## Screening of sheets that contain iodine for a target band gap

Among 10 sheets that contain iodine, a crystal with a band gap of 2.20 eV (tolerance 0.10 eV) was sought. Each candidate was calculated in turn with PBE in SIESTA 5.4.2.

From earlier calculations, the mean nearest-neighbour distance was available for every candidate:

| candidate | mean nearest-neighbour distance (Å) |
|---|---|
| FeI2 | 2.835 |
| La2C2IBr | 2.347 |
| Y2C2IBr | 2.232 |
| MgI2 | 2.970 |
| InI | 3.264 |
| SnI2 | 3.235 |
| CuI2 | 2.807 |
| NiI2 | 2.757 |
| CaI2 | 3.160 |
| Sc2C2IBr | 2.125 |

Previous results for sheets that contain iodine had shown that a larger mean nearest-neighbour distance was mostly accompanied by a larger band gap, and the next pick was based on this. The initial candidate, CuI2, yielded a band gap of 0.00 eV. Too low. The next candidate, SnI2, had a larger mean nearest-neighbour distance (3.235 Å) and gave 2.19 eV. The requirement was met, and no further crystals were examined.